The question in this part is which of 9 crystals of space group R-3c has a density of 6.34 g/cm³, within 0.20 g/cm³, where the density is calculated for one candidate at a time with rev-vdW-DF2 in Quantum ESPRESSO.

Since the mean atomic mass is already available for every candidate, it is given in the following table.

```
candidate  mean atomic mass (u)
N                         14.01
IrTe6I3                  133.85
B2O3                      13.92
AlB2N3                    15.10
IrTe6Br3                 119.75
IrTe6Cl3                 106.42
B2SbN3                    30.90
InB2N3                    29.74
ScB2N3                    18.10
```

For crystals of space group R-3c, earlier results indicate that a higher mean atomic mass usually goes together with a higher density. This helped in deciding which candidate to try. The first candidate is B2O3, whose density comes out as 2.30 g/cm³. This is too low, so the next candidate should have a higher mean atomic mass: IrTe6Cl3, with a mean atomic mass of 106.42 u, which gives 5.98 g/cm³. Drawing a straight line through the last two results, the target would be reached at a mean atomic mass of about 115.47 u, so the nearest remaining candidate, IrTe6Br3 (119.75 u), was calculated next and gives 6.34 g/cm³. This value is sufficiently close to the target, so this crystal is the one the search was aiming for.